Using VASP 6.6.1 with PBEsol, change in volume per atom is calculated candidate by candidate to find which of 9 point defects in crystals that contain nitrogen reaches 4.34 % within 0.20 %.

Previously calculated values of the distance to the site's neighbours for all candidates are collected in the table that follows.

```
candidate,crystal structure,defect,mean distance to neighbours (Å)
Al3InAsN3,P3m1,"Zn-doped, +3% biaxial strain in the (0001) plane, cell of 32 atoms",2.0698
Ti2CN,R-3m,"S-doped, cell of 28 atoms",2.3104
Ta2NbN3,Amm2,16.7% O,2.2373
Al5GaP3N3,Cm,"S-doped, cell of 36 atoms",2.3823
AlGa2In3N6,Cm,5.56% C,2.0701
Li4NF,I4_1/a,"C-doped, cell of 48 atoms",2.1385
Hf3Ge3N8,R3,"S-doped, cell of 28 atoms",2.4083
Zr2Hf2TiN5,R-3m,6.67% B,2.2822
Sc2Ga2InN5,R3m,"Cd-doped, cell of 40 atoms",2.2978
```

Guided by earlier results for point defects in crystals that contain nitrogen, in which a larger distance to the site's neighbours mostly accompanies a larger change in volume per atom, the search picks candidates accordingly.

For Zn-doped Al3InAsN3, the first candidate, the calculated change in volume per atom is -1.45 %.

A larger distance to the site's neighbours is needed, and S-doped Hf3Ge3N8 (2.4083 Å) is calculated next, returning 4.82 %.

A straight line through the last two results puts the target at a distance to the site's neighbours of about 2.3824 Å. Closest among those left is S-doped Al5GaP3N3 (2.3823 Å), which gives 4.35 %.

Matching the target of 4.34 %, this crystal is the one sought, found after three runs.